The task is to find the share of Se replaced by S at which MgSe (NiAs type) has a volume per atom of 17.946 Å³, give or take 0.100 Å³. We use r2SCAN+D4 in the unnamed plane-wave code and try one setting after another. Only 0, 16.7, 66.7, 83.3 and 100 % are available as settings for the runs, and any answer must be chosen from among them.

The first run is made at 16.7 % and gives a value of 19.838 Å³.

So far the result is too high. With only one point we do not know which way the setting should move, so a second run at 66.7 % follows, giving 18.426 Å³.

From a linear estimate based on the latest two runs, the target should be reached at about 84 %. We choose 83.3 % as the nearest setting and obtain 17.956 Å³.

The result lies within the tolerance, which means the search is finished. Reaching 17.946 Å³ took three runs.